This entry searches 8 crystals of three elements for a band gap of 1.45 eV within 0.06 eV, calculating one candidate at a time by PBE+D3(BJ) in GPAW. Before these calculations I relaxed the crystal structures with a different method, PBE.

The mean atomic mass of each candidate is already known and is listed below.

| candidate | structure | mean atomic mass (u) |
|---|---|---|
| CaCu2O2 | I4_1/amd | 39.8 |
| BiSbTe3 | Cc | 142.7 |
| In7CCl12 | R-3 | 62.1 |
| Cs2PbCl6 | Fm-3m | 76.2 |
| BaPbO3 | Imma | 78.5 |
| Lu2CdS4 | spinel | 84.4 |
| ZnBe3O4 | Amm2 | 19.6 |
| Ga3InSb4 | Pmm2 | 101.4 |

I choose candidates with the help of earlier results for crystals of three elements: in these, the mean atomic mass and the band gap mostly move in opposite directions, so a higher mean atomic mass points to a smaller band gap. A first calculation, for ZnBe3O4, gives a band gap of 3.54 eV. The value exceeds the target. Next comes Lu2CdS4, with a higher mean atomic mass of 84.4 u, and it gives 1.12 eV. The linear estimate through the last two points is a mean atomic mass of 75.6 u. The nearest candidate still open is Cs2PbCl6, with 76.2 u. The result is 1.43 eV. With this result the crystal matches the target, and I stop.